### Biaxial strain in the (001) plane needed for a chosen mean nearest-neighbour distance in Ga2O3 (C2/m)

We look for the biaxial strain in the (001) plane at which Ga2O3 (C2/m) has a mean nearest-neighbour distance of 1.8867 Å. A deviation of up to 0.0009 Å is accepted. Each run is a GFN1-xTB calculation with tblite 0.8.0. Runs can be done at -1.2, 0, +1.2 and +2.4 % and nowhere else. Any answer has to come from one of these settings.

Starting point: 0 %. This gives 1.8814 Å.

The last result is too low. The relevant physics is that stretching a crystal usually moves its atoms apart. +2.4 % lies on the side this suggests. Its result is 1.8932 Å.

A straight line through the last two points hits the target near +1.1 %. Running at +1.2 %, the closest setting, gives 1.8871 Å.

This matches 1.8867 Å within the tolerance. No further runs are needed.